**Finding the pressure that gives Mg3ZnO4 (Pm-3m) a chosen minimum optical phonon frequency**

For Mg3ZnO4 (Pm-3m), we search for the pressure that brings the minimum optical phonon frequency to 192.46 cm⁻¹, accepting any result within 0.70 cm⁻¹. All runs use LDA in the unnamed plane-wave code. Runs are available at 0, 5, 10, 15 and 20 GPa and at no other settings.

We begin at 0 GPa and obtain 187.20 cm⁻¹.

With the starting setting at the edge of what is available and its result below the target, the search can only proceed in one direction. It moves to 5 GPa, where the calculation returns 192.11 cm⁻¹. With this result inside the tolerance, we stop after two runs.